The task: among 14 crystals that contain tin, find one whose electronic permittivity is 3.17, within 0.20. We run PBEsol in Quantum ESPRESSO 7.5 for one crystal at a time.

Earlier calculations give the minimum direct gap of each candidate. Here they are.

| candidate | structure | minimum direct gap (eV) |
|---|---|---|
| Li2SnN2 | P-3m1 | 2.25 |
| GeSnO4 | Pnc2 | 1.42 |
| K4SnS4 | P-43m | 1.95 |
| Mg2SnO4 | spinel | 2.02 |
| ZrSnO4 | Cmmm | 2.11 |
| Tl2SnCl6 | Fm-3m | 2.26 |
| SnSiO4 | I-4 | 3.53 |
| SnSiO4 | P-6m2 | 2.78 |
| Cs2SnF6 | Fm-3m | 5.72 |
| Si2SnC3 | Cmc2_1 | 2.45 |
| Si3SnO8 | P2/m | 3.00 |
| Ge3SnO8 | P2 | 1.64 |
| SnF2 | P4_12_12 | 3.70 |
| Ca6SnO8 | Fm-3m | 3.27 |

We can lean on earlier results for crystals that contain tin. In those, crystals with a larger minimum direct gap mostly had a lower electronic permittivity. The choice follows this trend. Our first calculation is for Si3SnO8. It gives 3.80. We are above the target. So we look for a larger minimum direct gap. SnSiO4 (I-4), at 3.53 eV, gives 2.64. Draw a straight line through the last two results. It reaches the target near a minimum direct gap of 3.29 eV. The closest remaining candidate is Ca6SnO8 (3.27 eV), and it gives 3.63. After three runs, the search stops here without a match. The results so far, read together with the rule that guided the search, put the wanted minimum direct gap between 3.27 eV and 3.53 eV. None of the untried candidates falls in that range. The closest result was for Ca6SnO8, at 3.63.